The aim is to find the strain along [111] under uniaxial stress at which TiN (rock salt) has a Fermi velocity of 6.953 ×10⁵ m/s, to within 0.005 ×10⁵ m/s. Each run uses rev-vdW-DF2 in CP2K. Runs can be performed at -0.75, 0, +0.75 and +1.5 % and at no other settings.

The first run, at 0 %, gives 7.047 ×10⁵ m/s. This is too high, and one run does not show which direction to take. A second run at -0.75 % gives 7.052 ×10⁵ m/s.

The change was in the wrong direction. A run at +0.75 %, on the other side, gives 7.000 ×10⁵ m/s. A straight line through the last two runs reaches the target at about +2.11 %. The nearest available setting is +1.5 %, which gives 6.956 ×10⁵ m/s. This meets the tolerance. The search is complete.